Screening crystals that contain germanium for a given formation energy

The task is to find, among 13 crystals that contain germanium, one whose formation energy is -2.69 eV/atom to within 0.10 eV/atom. Each candidate is calculated in turn with MACE-MPA-0 in MACE 0.3.16. From earlier calculations we already know the volume per atom of every candidate. These values are collected in the following table.

| candidate | structure | volume per atom (Å³) |
|---|---|---|
| Cd4SiGeO8 | P3m1 | 14.1 |
| SiGe | wurtzite | 21.9 |
| Al3Ge2 | P4/mbm | 17.9 |
| Pt4GeSn | P-6m2 | 16.6 |
| HfSi2GeO8 | Pmm2 | 9.6 |
| Si11Ge2SnC2 | Cm | 18.6 |
| CdNi2Au2Ge | P-6m2 | 15.7 |
| SiGe3 | P-4m2 | 22.4 |
| SrScFe4Ge4 | C2/m | 16.4 |
| CoGe2 | CdI2 type | 15.1 |
| GeSnPb2 | P-4m2 | 35.5 |
| Zr2SiGeO8 | Cmm2 | 11.0 |
| VAlMoGe3 | Cm | 15.1 |

Earlier results for crystals that contain germanium show that those with a larger volume per atom mostly have a higher formation energy. We use this to guide the choice.

The first candidate is SiGe3, and its formation energy comes out as 0.01 eV/atom. The result is above the target, so the next candidate should have a smaller volume per atom. We take HfSi2GeO8, whose volume per atom is 9.6 Å³, and get -2.65 eV/atom. So this crystal fits the target within the tolerance, and we stop here.